**Finding the strain along [010] under uniaxial stress at which NiRuSi2 (P2_1) reaches a target transverse strain**

For NiRuSi2 (P2_1), which strain along [010] under uniaxial stress brings the transverse strain to −0.73 %? We accept a result within 0.07 %. Calculations are done with MACE-MPA-0, using MACE. Only -2, -1, +1 and +2 % can be used as settings.

First run: +1 %. Result: −0.35 %.

The value so far is too high. Since a crystal that is stretched in one direction usually shrinks across it, the next setting is +2 %. It gives −0.69 %.

That is close enough to −0.73 %. We stop here.